## A search of films that contain aluminium for a given electron affinity

Which of the 14 films that contain aluminium has an electron affinity of 2.05 eV? A result within 0.07 eV is accepted, and the electron affinity is obtained for each candidate separately from rSCAN calculations in VASP. The geometries were taken from an earlier relaxation carried out with r2SCAN.

The following values of the band gap are available from earlier calculations.

```
candidate           crystal structure    film  band gap (eV)
AlIn2Sb3(100)                   I-4m2   9.1 Å           0.97
AlB3P2N2(010)                      Cm   7.6 Å           1.03
Al4CO4(110)                    Cmc2_1   9.6 Å           0.28
AlN(10-10)                   wurtzite  16.2 Å           3.21
GaAlN2(11-20)                    P3m1   4.7 Å           1.93
Al2GaInSb4(010)                    Cm  11.0 Å           0.82
Al4GaSb2As3(11-20)                R3m   8.3 Å           1.18
AlBN2(11-20)                      R3m   8.5 Å           2.96
Al3AsPN(11-20)                   P3m1   7.3 Å           1.68
Al3Sb2As(010)                    Imm2  12.7 Å           0.94
Al4As3P(010)                       Cm   9.9 Å           2.01
Al2PN(100)                      P-4m2  16.0 Å           1.00
ScAlN2(11-20)                     R3m   9.8 Å           2.31
AlGaInAs3(11-20)                 P3m1   8.2 Å           1.43
```

The selection is guided by earlier results for films that contain aluminium, in which a larger band gap mostly accompanies a smaller electron affinity.

For Al4CO4(110), taken first, the electron affinity comes out as 3.93 eV.

A value above the target calls for a crystal with a larger band gap. The choice falls on ScAlN2(11-20) (2.31 eV), which yields 2.09 eV.

This meets the target: ScAlN2(11-20) gives 2.09 eV.